### Adjustment of pressure to reach a prescribed Fermi velocity for P (Pm-3m)

Sought is the pressure at which P (Pm-3m) has a Fermi velocity of 16.68 ×10⁵ m/s, within 0.02 ×10⁵ m/s. Calculations with SCAN+rVV10 in VASP 6.6.1 are used. Runs are restricted to 0, 2.5, 5 and 10 GPa, and no other settings can be used.

At 0 GPa, a value of 16.48 ×10⁵ m/s is obtained. The opening run at the outermost setting gave too low a value. The search was accordingly continued on the only side left, with 5 GPa, for which 16.80 ×10⁵ m/s was obtained. Linear estimation from the last two runs gives about 3.1 GPa. The run is made at 2.5 GPa, the closest available, with the result 16.68 ×10⁵ m/s. The target of 16.68 ×10⁵ m/s is thus met within the tolerance, and the search is concluded after three runs.

For reference, the runs are tabulated below in the order of execution.

| pressure (GPa) | mean Fermi velocity (×10⁵ m/s) |
|---|---|
| 0 | 16.48 |
| 5 | 16.80 |
| 2.5 | 16.68 |